# Searching crystals that contain gallium for a wanted maximum zone-centre phonon frequency without LO shift

Using MACE-MPA-0 in MACE 0.3.16, we calculate the maximum zone-centre phonon frequency without LO shift of 10 crystals that contain gallium, one at a time, until we find one at 634.79 cm⁻¹ within 20.00 cm⁻¹. Earlier calculations give us a starting point: the volume per atom of each candidate, shown in the table below.

```
candidate           volume per atom (Å³)
Be4GaRe (F-43m)                    9.747
AlGa2SbAs2 (Imm2)                 25.544
Ga2Te5 (I4/m)                     32.825
GaIn2B2Sb5 (Imm2)                 26.895
La2GaInO6 (P4/mmm)                13.225
YGaIn2N4 (Pm)                     15.481
TiGaSb (Fdd2)                     18.053
GaIn6P7 (R3)                      25.839
Ga2TeS (R-3m)                     22.545
Ga2AsN (P3m1)                     17.314
```

We can use what earlier results tell us about crystals that contain gallium. In these, the ones with a larger volume per atom mostly have a lower maximum zone-centre phonon frequency without LO shift, and this steers the search. The search opens with GaIn2B2Sb5, whose calculated maximum zone-centre phonon frequency without LO shift is 445.13 cm⁻¹. The result is below the target. We therefore move to a smaller volume per atom and try Ga2TeS (22.545 Å³), which gives 152.70 cm⁻¹. Ga2TeS did not behave as the rule of thumb suggested: its result moved away from the target. So the volume per atom is not the whole story, and we keep searching. We are too low, which points to a crystal with a smaller volume per atom. With 9.747 Å³, Be4GaRe fits, and it gives 636.29 cm⁻¹. This crystal matches the target of 634.79 cm⁻¹, so the search ends after three runs.